We search 11 films that contain silicon for an electron affinity of 2.1 eV, allowing 0.1 eV. The candidates are calculated one after another with HSE06@PBE, using GPAW. These calculations use structures that had already been relaxed with r2SCAN. The band gap of the candidates, from earlier calculations, is as follows.

| candidate | crystal structure | film | band gap (eV) |
|---|---|---|---|
| Si2SnN4(010) | P2_1/m | 6.1 Å | 1.818 |
| SiGe5(100) | I-4m2 | 8.0 Å, H-capped | 1.833 |
| SiC(110) | zinc blende | 7.7 Å, H-capped | 3.026 |
| SiGe(010) | Cm | 3.9 Å, H-capped | 2.802 |
| Si3As3N(0001) | P6_3/m | 3.8 Å | 2.873 |
| Sr2HfSiO6(110) | Fm-3m | 8.2 Å | 2.772 |
| Li2SiO3(110) | Cmc2_1 | 14.0 Å | 5.844 |
| Si2Ge(010) | Imm2 | 11.7 Å, H-capped | 1.555 |
| ZnSiN2(100) | Pna2_1 | 13.1 Å | 3.509 |
| SiO2(100) | I4_1/amd | 5.3 Å | 6.040 |
| ZnSiAsP(010) | Cc | 7.7 Å | 1.423 |

The choice is guided by earlier results for films that contain silicon, in which a larger band gap mostly comes with a smaller electron affinity.

The search starts with Si2SnN4(010), which gives 4.9 eV. This is too high, so the next candidate should have a larger band gap: SiO2(100), with 6.040 eV. It gives 2.2 eV. The search is therefore complete after two runs, and this crystal is the answer.